The task is to pick out, from 12 crystals that contain chlorine, one with a minimum direct gap of 1.9 eV within 0.2 eV. The candidates are calculated singly with PBE in SIESTA. For the geometry, we relied on structures relaxed earlier with PBEsol. The mean atomic mass is already known for every candidate and is listed below.

```
candidate,structure,mean atomic mass (u)
Cs3ZnCl5,I4/mcm,71.26
CuAgBrCl,P3m1,71.69
NaLi2Sc3N3Cl3,Cm,26.68
Sc2CuAgCl8,P-4,45.41
BaZrCl2O2,P4mm,55.24
Na6ICl5,Cmmm,36.84
CsKInAgCl6,P4_2/mmc,60.74
InCl2,Pnna,61.91
Ag5I2Cl3,Immm,89.95
Rb2ScAgCl6,P4/mmm,53.65
BaHfCl2O2,P4mm,69.79
CsKScAgCl6,P4/nmm,53.75
```

For crystals that contain chlorine, past results suggest that a smaller minimum direct gap usually comes with a higher mean atomic mass. We pick candidates with that in mind.

Our first calculation, for InCl2, gives 2.6 eV.

That is too high, so we moved to a crystal with a higher mean atomic mass: BaHfCl2O2, at 69.79 u. It gives 2.0 eV.

With that, we have found the crystal we wanted, and no further candidates need checking.